Here's the question. At what biaxial strain in the (100) plane does the volume per atom of Si3Ge (P-4m2) reach 21.768 Å³, within 0.060 Å³? We answer it with PBEsol calculations in Quantum ESPRESSO. We can't pick any setting we like. We can run at 0, +1.2, +2.4 and +3.6 %, and only there.

Start with 0 %. It comes out at 20.607 Å³. The last value was too low. We know stretching a crystal usually gives it more volume. That tells us the side to search. +1.2 % is next, and it gives 20.988 Å³.

Put a straight line through those two points. The target sits at roughly +3.7 %. We run +3.6 %, the nearest setting, and get 21.793 Å³. That is close enough to 21.768 Å³. The search is done after three runs.

Here are all the runs, in the order we made them.

```
strain (%)	volume per atom (Å³)
0	20.607
1.2	20.988
3.6	21.793
```